We seek, among 11 crystals that contain magnesium, a crystal whose bulk modulus equals 102.6 GPa to within 4.0 GPa, calculating the bulk modulus of each candidate in turn with MACE 0.3.16 using MACE-MPA-0. Previous calculations have established the formation energy for each candidate, and the table that follows gathers these results.

| candidate | structure | formation energy (eV/atom) |
|---|---|---|
| Mg6ZnCdO8 | C2/m | -2.418 |
| Mg5HgO6 | C2/m | -2.324 |
| Mg5ZnSe6 | Cmmm | -1.108 |
| Mg3SeO6 | R-3 | -2.087 |
| MgCd | R-3m | -0.063 |
| MgZn2HgO4 | Pm | -1.526 |
| MgZnCd2O4 | Cmc2_1 | -1.647 |
| Mg3Zn2Se5 | C2/m | -0.908 |
| MgCdSn2O6 | Cm | -1.838 |
| MgInAgSe3 | Cm | -0.694 |
| CaMgPt3O8 | R3m | -1.425 |

Among crystals that contain magnesium, earlier results indicate that a higher formation energy mostly goes together with a lower bulk modulus, which served as a guide in selecting the next candidate.

1. The first candidate is Mg3Zn2Se5, whose bulk modulus comes out as 65.2 GPa.
2. Too low a result leads next to MgZn2HgO4, whose formation energy of -1.526 eV/atom is lower, and the calculation gives 101.8 GPa.

This value matches the target of 102.6 GPa within the tolerance, so this crystal is the one sought.